### Which share of Nb replaced by Ta gives NbN (I4_1md) the wanted lattice parameter c

The aim is to find the share of Nb replaced by Ta at which the lattice parameter c of NbN (I4_1md) comes to 10.369 Å, within 0.002 Å, using RPBE calculations in VASP 6.6.1. Calculations can be carried out only at the following settings: 0, 25, 50, 75 and 100 %.

A first run at 100 % yields 10.341 Å. Because the opening run used the extreme setting and fell short of the target, the remaining options all lie on one side of it. Next in line is 75 %, with a result of 10.350 Å. Using a straight line through the last two runs, the estimate is about 22 %. The nearest setting, 25 %, yields 10.368 Å. Here the result falls within the tolerance, which concludes the search.

In order of execution, the runs discussed so far are summarized below.

| share replaced (%) | c (Å) |
|---|---|
| 100 | 10.341 |
| 75 | 10.350 |
| 25 | 10.368 |